Among 10 crystals of space group Pmn2_1 that contain oxygen, one with a band gap of 8.04 eV (tolerance 0.10 eV) is sought. Each candidate is calculated in turn at the HSE06@PBE level in GPAW. The crystal structures had been relaxed with PBEsol before these calculations.

The following table lists the candidates with their mean atomic masses, which are known beforehand.

```
candidate  mean atomic mass (u)
AlHO2                        15
HfGeO4                       53
Ba2CdHgO4                    81
MgCdSn2O6                    47
GaHO2                        26
ZrGeO4                       38
HfSnO4                       60
Li3AsO4                      20
AlGaO3                       29
InHO2                        37
```

The selection uses a trend from earlier results for crystals of space group Pmn2_1 that contain oxygen: where the mean atomic mass is higher, the band gap is mostly smaller. InHO2 is calculated first and gives 3.64 eV. The result falls short of the target. The next candidate has a lower mean atomic mass: AlHO2 (15 u), which gives 7.98 eV. This is the required crystal. The search is complete after two runs.